For Pb4TeSe2S (single layer), the share of Pb replaced by Ge is sought at which the formation energy equals -0.431 eV/atom to within 0.010 eV/atom. The calculations use PBE in GPAW 26.7.0. Runs may be made at 0, 25, 50, 75 and 100 %. No other settings are possible.

The search begins at 100 %, with a result of -0.160 eV/atom. Since the first run was made at an extreme setting and returned a value that was too high, the search can continue in one direction only. The next run used 75 % and gave -0.197 eV/atom.

The last step went the right way but not far enough, so the next run is at 25 %. It gives -0.371 eV/atom. By a linear estimate from the last two runs, the target lies near 8 %. The closest available setting, 0 %, gives -0.435 eV/atom. The target is -0.431 eV/atom, and this result falls within the tolerance. The search ends after four runs.